### Adjusting the strain along [110] under uniaxial stress to obtain a target volume per atom for AlRu (CsCl type)

Calculations with r2SCAN in the unnamed plane-wave code were used to establish the strain along [110] under uniaxial stress at which AlRu (CsCl type) attained a volume per atom of 13.35 Å³, with a tolerance of 0.02 Å³. The grid of settings comprised -2.4, -1.2, 0, +1.2 and +2.4 % only.

Starting at 0 %, we obtained 13.26 Å³. The value obtained so far was too low. Since stretching a crystal usually gives it more volume, the next run used +2.4 %, which gave 13.42 Å³.

A straight line through the last two runs reached the target at about +1.3 %. The nearest available setting was +1.2 %, which gave 13.34 Å³. This lay close enough to the target of 13.35 Å³, and the search stopped after three runs.